### Finding the biaxial strain in the (001) plane that gives GaB2N3 (Imm2) a target strain normal to the plane

The question here is at which biaxial strain in the (001) plane the strain normal to the plane of GaB2N3 (Imm2) reaches -1.1 %, within 0.1 %. We answer it with PBEsol calculations in VASP 6.6.1. Runs can be done at -1.6, -0.8, +0.8 and +1.6 %, but not at any setting in between or beyond.

Our starting point is -0.8 %, which gives 0.5 %. The current result is too high. Given that a crystal that is stretched in a plane usually gets thinner across it, the setting +0.8 % is the sensible next step, and it yields -0.5 %.

A linear estimate from the last two runs points to about +1.76 %. We use +1.6 %, the nearest setting we can run, and obtain -1.1 %. This result is close enough, so no further runs are needed.